We want to find the biaxial strain in the (001) plane at which the band gap of SiSn3O8 (Immm) comes to 0.461 eV, to within 0.020 eV, using PBE calculations in SIESTA. The calculations can be done at 0, +0.75, +1.5 and +2.25 % and at no other settings.

At 0 %, the starting point, the result is 0.743 eV.

The first run already used the setting at the end of the range, and its value came out too high. Only settings on one side remain, so the next run used +1.5 %, which gave 0.474 eV. That result falls inside the tolerance, and the search ends after two runs.